## Finding the biaxial strain in the (010) plane that gives Fe3Co2 (C2/m) its desired density

The aim here is to find the biaxial strain in the (010) plane at which Fe3Co2 (C2/m) attains a density of 8.22 g/cm³, to within 0.01 g/cm³. The answer comes from calculations with EAM, run in LAMMPS 22 Jul 2025. Within this study, a crystal can be computed at -1, 0, +1 and +2 % only.

Starting at +1 % gives a value of 8.26 g/cm³. It is well established that stretching a crystal usually lowers its density. As the current result was too high, the setting +2 % was the sensible next choice, and it returned 8.22 g/cm³. That is close enough to the target of 8.22 g/cm³, so the search stops after two runs.